We ask at which strain along [100] under uniaxial stress the uniaxial stress of GaInSbAs (Pmm2) reaches 1.6 GPa, within 0.2 GPa, and answer with PBE calculations in GPAW 26.7.0. Runs are available at -2.4, -1.2, +1.2 and +2.4 % and at no other setting.

A first calculation at -2.4 % gives -1.8 GPa. It is known that more stretching needs more tensile stress. As the present result is too low, the search continues with -1.2 % and finds -0.9 GPa. The linear estimate from the last two runs points to about +2.1 %, so we run at +2.4 %, the closest available setting. It yields 1.5 GPa. This falls inside the tolerance, and no further run is needed.

The table that follows summarizes the runs above, ordered as we make them.

```
strain (%)  uniaxial stress (GPa)
-2.4                         -1.8
-1.2                         -0.9
2.4                           1.5
```